### Finding the thickness of a film with (110) faces that gives AlNi (CsCl type) the wanted surface energy

Using LDA in CP2K, we looked for the thickness of a film with (110) faces at which the surface energy of AlNi (CsCl type) comes to 1.951 J/m², allowing a deviation of 0.003 J/m². The available runs are restricted to 4, 10.1, 16.2 and 22.3 Å, and intermediate settings were not computed.

At 4 Å, the starting point, the result is 2.039 J/m². With the first run at an extreme setting giving too high a value, there was only one way to go, and 10.1 Å was run next, giving 1.952 J/m². That is close enough to the target, 1.951 J/m², and the search stops here after two runs.